**Adjusting biaxial strain in the (0001) plane to reach a target minimum direct gap for Zn2SeS (P3m1)**

At which biaxial strain in the (0001) plane does the minimum direct gap of Zn2SeS (P3m1) reach 1.385 eV, within 0.001 eV? I answer this with PBE calculations in GPAW 26.7.0. Only the following settings can be used for a run: -4.5, -3, -1.5 and 0 %.

The run at 0 % comes first and gives 1.387 eV. Because the first run, at the end of the range, gave a value that was too high, I could only move in one direction. I chose -3 % and obtained 1.350 eV. The target is between what -3 % and 0 % gave, so I go to -1.5 % in between and get 1.385 eV. This result is close enough to the target of 1.385 eV, and I end the search after three runs.